## Picking one crystal from crystals that contain cadmium by its formation energy

This search goes through 12 crystals that contain cadmium, one at a time, until one shows a formation energy of -1.6540 eV/atom within 0.0600 eV/atom. Method: PBEsol in the unnamed plane-wave code.

Earlier calculations give the mean nearest-neighbour distance of every candidate:

```
candidate,mean nearest-neighbour distance (Å)
Al2CdAg5 (Pmm2),2.80
Mg2Cd2Se3S (Cm),2.53
Mg4BeCdTe6 (Cm),2.64
ZnCd7Te8 (P3m1),2.75
Cd4SiSnO8 (F-43m),1.94
SrCd2Si2 (P-3m1),2.75
Cd2SiO4 (I4/mmm),1.92
Mg3Be2CdTe6 (Cm),2.58
Ti3CdC (Pm-3m),2.27
Mg4CdS5 (R3m),2.45
ZnGaIn3CdO8 (R3m),2.06
CdSiN2 (Pna2_1),1.87
```

In crystals that contain cadmium, mean nearest-neighbour distance is a useful guide, since earlier results mostly pair a larger mean nearest-neighbour distance with a higher formation energy. Starting with Mg3Be2CdTe6: -0.5466 eV/atom. That is too high, so the next candidate should have a smaller mean nearest-neighbour distance: Cd2SiO4, with 1.92 Å, which gives -1.6568 eV/atom. The search ends here, with this crystal as the answer.